This section searches 15 crystals of two elements for a median optical transition energy of 2.50 eV, with a tolerance of 0.30 eV. The median optical transition energy is calculated for each candidate in turn, with rev-vdW-DF2 in VASP 6.6.1. For each candidate, the band gap is already known from earlier calculations:

| candidate | band gap (eV) |
|---|---|
| WSe2 (P6_3/mmc) | 0.940 |
| Ge2O3 (R-3) | 2.978 |
| AuCl3 (P2_1/c) | 1.025 |
| SnS2 (P6_3mc) | 1.002 |
| Lu2S3 (Pnma) | 0.587 |
| GeH4 (P2_12_12_1) | 5.613 |
| GeH4 (C2/c) | 1.502 |
| Sb2S3 (Pnma) | 1.212 |
| Te2C (Cmce) | 0.231 |
| SnS (Cmcm) | 0.327 |
| P2S3 (Pnma) | 0.756 |
| SiO2 (CdI2 type) | 5.961 |
| ZrS2 (CdI2 type) | 0.740 |
| Sn2O3 (R-3) | 2.441 |
| CO2 (Cmce) | 6.377 |

The choice is guided by a trend seen in earlier results for crystals of two elements: those with a larger band gap mostly show a higher median optical transition energy.

Starting with ZrS2, the median optical transition energy comes out at 3.31 eV.

The result is above the target. The next candidate, Te2C, has a smaller band gap of 0.231 eV and gives 1.79 eV.

By a linear estimate from the last two results, the target lies near a band gap of 0.469 eV. The closest remaining candidate is Lu2S3 (0.587 eV), which gives 5.24 eV.

Too high, so SnS is tried next, with a smaller band gap of 0.327 eV. Its result is 2.47 eV.

With this result the target is met, and the search among the crystals is complete.